Search for a target effective hole mass among crystals of four elements

For 11 crystals of four elements, the question is which one reaches an effective hole mass of 1.79 mₑ within 0.07 mₑ. One candidate after another is calculated with PBE, using GPAW. Before these calculations, all structures had been relaxed using PBEsol. Values of the minimum direct gap, taken from earlier calculations, are shown for every candidate in the table.

| candidate | structure | minimum direct gap (eV) |
|---|---|---|
| Al2Ga4As3P3 | Pm | 1.3 |
| YAlGa2P4 | Pm | 1.2 |
| ZrHf2TiO8 | I-4 | 3.6 |
| NaScTi2O6 | P4/mmm | 2.0 |
| Cs2Pb2I3Br3 | Cmmm | 1.3 |
| Y2GaBN4 | P3m1 | 1.1 |
| Hf2SiGeO8 | Cmm2 | 2.7 |
| Cs2Pb2I3Cl3 | P-4m2 | 1.5 |
| SrCaTi2O6 | Imm2 | 2.3 |
| Zn3Cd3Te5S | Cm | 0.7 |
| Al7SbAs2P4 | Cm | 0.7 |

Previous results show a trend within crystals of four elements: a larger minimum direct gap mostly goes with a larger effective hole mass. The search uses this to choose. For the first candidate, YAlGa2P4, the effective hole mass comes out as 0.98 mₑ. Too low a result leads to SrCaTi2O6, a candidate with a larger minimum direct gap (2.3 eV). The calculation gives 1.79 mₑ. Since its value falls within the tolerance, this crystal is the one sought.